The question here concerns Ta6MnCoC8 (C2/m): for what biaxial strain in the (100) plane is its mean nearest-neighbour distance equal to 1.885 Å, within 0.001 Å? I address it with PBEsol, as implemented in VASP 6.6.1. Calculations are available only at the following settings: -1, 0, +1 and +2 %.

A first calculation at +1 % yields 1.879 Å. The value so far is too low. Since stretching a crystal usually moves its atoms apart, I move to +2 %, which gives 1.885 Å. That is close enough to 1.885 Å, and the search is complete.